**Finding the biaxial strain in the (0001) plane that gives Sc3Zn2AlO8 (R-3m) a chosen mean nearest-neighbour distance**

For Sc3Zn2AlO8 (R-3m), I searched for the biaxial strain in the (0001) plane that gives a mean nearest-neighbour distance of 1.9789 Å within 0.0008 Å, using calculations with PBEsol in VASP 6.6.1. I could only run the calculations at -1, 0, +1 and +2 %.

For a starting point I chose 0 %. This gave 1.9850 Å. Because stretching a crystal usually moves its atoms apart, and my value was too high, I tried -1 % next and obtained 1.9790 Å. Because this result is within the tolerance of the target, I did not need any further runs.